Finding the strain along [111] under uniaxial stress that gives TiPtGe (half-Heusler) the wanted density

Let's find which strain along [111] under uniaxial stress brings the density of TiPtGe (half-Heusler) to 10.07 g/cm³, within 0.01 g/cm³. The calculations use PBEsol in VASP. We can only run the calculation at a fixed set of settings, namely -1, 0, +1 and +2 %.

At +2 %, the first calculation comes out at 10.02 g/cm³. The current value is too low. It is known that stretching a crystal usually lowers its density. Following that, the next setting is 0 %, with a result of 10.11 g/cm³. Using a straight line through the two latest runs, we'd expect the target at about +0.9 %. We run the nearest setting, +1 %, and get 10.07 g/cm³. This is close enough to the target of 10.07 g/cm³, and we can stop.